**Setting the phonon-limited resistivity at 300 K of In2Ag (I4/mcm) by varying the biaxial strain in the (001) plane**

The phonon-limited resistivity at 300 K of In2Ag (I4/mcm) depends on the biaxial strain in the (001) plane. Runs with PBEsol in the unnamed plane-wave code are used to find where it comes to 10.35 μΩ cm, within 0.05 μΩ cm. Runs can only be done at -1, -0.5, 0, +0.5 and +1 %. Nothing in between is available.

At 0 %, the first calculation yields 10.04 μΩ cm. Too low so far, and one run alone gives no direction. At -0.5 %, the second run yields 9.77 μΩ cm.

From a linear estimate through the last two points, the target lies near +0.57 %. The closest available setting, +0.5 %, yields 10.32 μΩ cm. The target of 10.35 μΩ cm is met within the tolerance, and the search finishes after three runs.